The aim is to find, among 10 crystals of space group R3m, one with a band gap of 4.64 eV, give or take 0.10 eV. Candidates are calculated one by one with PBE0@PBE in GPAW. Before these calculations, the crystal structures were relaxed with PBEsol. The mean atomic mass of each candidate is already known and is listed below.

```
candidate    mean atomic mass (u)
MgCdS2                       50.2
Si3CO8                       18.7
MgGa3InCdO8                  42.0
LaTlAsCl                    113.4
SnSeS                        76.6
ZnAlGa3CdO8                  38.7
B2CS                         16.4
Cs2SI3Br3                   102.0
Rb2SI3Br3                    91.5
K2SI3Br3                     81.2
```

Earlier results for crystals of space group R3m show that those with a higher mean atomic mass mostly have a smaller band gap, which helps guide the choice. The search opens with Cs2SI3Br3, and the result is 2.39 eV. Below target. Next is MgCdS2, chosen for its lower mean atomic mass (50.2 u), and it gives 3.62 eV. That is too low, so a crystal with a lower mean atomic mass is next: MgGa3InCdO8, whose mean atomic mass is 42.0 u. It gives 4.23 eV. By a straight line through the two latest points, the target corresponds to a mean atomic mass of about 36.5 u. We pick ZnAlGa3CdO8, at 38.7 u, and get 4.64 eV. That matches 4.64 eV closely enough, so this crystal is the one.